## Searching among crystals of space group Fm-3m for a target Young's modulus

Among 10 crystals of space group Fm-3m, we look for one with a Young's modulus of 333.7 GPa, within 7.0 GPa. Each candidate is calculated in turn, using MACE-MPA-0 in MACE 0.3.16.

The mean nearest-neighbour distance of each candidate is known from earlier calculations and is listed below.

| candidate | mean nearest-neighbour distance (Å) |
|---|---|
| Li6ZnCl8 | 2.5406 |
| Sr2TiRuO6 | 2.1394 |
| Mg2Sc6N | 2.4570 |
| Ba2ZrRuO6 | 2.2194 |
| Ca2SiGeO6 | 1.9688 |
| Ba2TiRuO6 | 2.1815 |
| BaSrZr2O6 | 2.2885 |
| Cs2TeI6 | 3.2750 |
| CuAg7 | 2.9076 |
| Ba2HfRuO6 | 2.2195 |

For crystals of space group Fm-3m, previous results suggest that the Young's modulus is mostly lower where the mean nearest-neighbour distance is larger. The choice is guided by this. For the first candidate, Li6ZnCl8, the calculation gives 44.4 GPa. To bring the value up, we pick Sr2TiRuO6, whose mean nearest-neighbour distance of 2.1394 Å is smaller. This yields 180.4 GPa. That is too low, so next we take a crystal with a smaller mean nearest-neighbour distance: Ca2SiGeO6, whose mean nearest-neighbour distance is 1.9688 Å. It gives 329.0 GPa. With 329.0 GPa, Ca2SiGeO6 meets the target of 333.7 GPa, after three runs.